The question addressed here is at which pressure the minimum direct gap of AlAs (zinc blende) reaches 3.20 eV, within 0.03 eV, and it is answered by G0W0@PBE calculations in VASP. Before these calculations were carried out, the crystal structures had been relaxed with a different method, PBEsol. Calculations are available only at 0, 2, 4 and 6 GPa, so the answer can be given only in terms of these settings.

The first run, at 0 GPa, gives 2.96 eV.

The opening run used a setting at the limit of the range, and its value turned out to be too low. This left only one side of the range open, so the search moved on to 2 GPa, where the value was 3.19 eV. No further calculation is required, as this result already lies within the tolerance.